Finding a chosen mean nearest-neighbour distance among crystals of two elements

Among 16 crystals of two elements, one is wanted with a mean nearest-neighbour distance of 2.822 Å, give or take 0.040 Å. The mean nearest-neighbour distance comes from PBEsol calculations in the unnamed plane-wave code, run for one candidate at a time.

To guide the choice, the mean atomic mass is known for all candidates:

```
candidate    structure  mean atomic mass (u)
Co4Pd             C2/m                    68
CaC2          P4_2/mnm                    21
VIr3        Cu3Au type                   157
TiNb              Cmmm                    70
Si2C             Fd-3m                    23
MoH           P4_2/mmc                    48
LiNi8           I4/mmm                    53
TiO2              Pbcn                    27
TiIn2           P4/mmm                    93
GdNi5           P6/mmm                    75
InAg              R-3m                   111
BaAl4           I4/mmm                    49
LaPd3       Cu3Au type                   115
ScTe         NiAs type                    86
LuAl2      cubic Laves                    76
ZnPt3       Cu3Au type                   163
```

In earlier results for crystals of two elements, the ones with a higher mean atomic mass mostly had a larger mean nearest-neighbour distance as well. This serves as a guide for the search.

Starting with Co4Pd, the calculation gives 2.425 Å. Since the result is below the target, a crystal with a higher mean atomic mass comes next. InAg, at 111 u, gives 2.941 Å. From a straight line through the last two points, the target corresponds to a mean atomic mass of roughly 101 u. Among the remaining crystals, TiIn2 with 93 u comes closest. It gives 2.867 Å. A linear estimate based on the last two results gives a mean atomic mass of about 82 u. Since ScTe is nearest among those left, at 86 u, it is calculated next and gives 2.908 Å. With ScTe, the result went the wrong way. The mean atomic mass alone does not decide the outcome, and the search carries on. Since the result is above the target, a crystal with a lower mean atomic mass comes next. LuAl2, at 76 u, gives 2.869 Å. Drawing a straight line through the two latest results, the target should lie near a mean atomic mass of 64 u. The closest remaining candidate is TiNb (70 u), which yields 2.801 Å. This crystal is within the tolerance, and the search is complete.